This section shows how to search a set of 8 crystals of space group I-4m2 for a mean nearest-neighbour distance of 2.5763 Å, within 0.0200 Å. The mean nearest-neighbour distance of each candidate is calculated in turn with rSCAN in GPAW. For every candidate the mean atomic mass is already known, as listed in the following table.

```
candidate  mean atomic mass (u)
AlB2N3                     15.1
AlIn2As3                   80.2
In3SbP2                    88.0
AlB2As3                    45.6
AlIn2N3                    49.8
ZrHfO4                     55.6
Al2InSbP2                  58.7
AlGa2As3                   65.2
```

Within crystals of space group I-4m2, earlier results show that the mean nearest-neighbour distance is mostly larger when the mean atomic mass is higher. This observation guides the choice that follows. Our starting candidate is AlIn2N3, whose mean nearest-neighbour distance is found to be 2.0352 Å. The result falls short of the target. Following the rule of thumb, we move to a higher mean atomic mass and calculate In3SbP2, whose mean atomic mass is 88.0 u. The result is 2.6176 Å. A linear estimate from the last two results suggests a mean atomic mass of roughly 85.3 u. Among those left, AlIn2As3 is the nearest, at 80.2 u. Its result is 2.5550 Å. After three runs, the search can be brought to a close. The results so far, read together with the guiding rule, place the mean atomic mass of the wanted crystal between 80.2 u and 88.0 u. None of the candidates not yet tried lies in this interval. The nearest value obtained was that of AlIn2As3, at 2.5550 Å.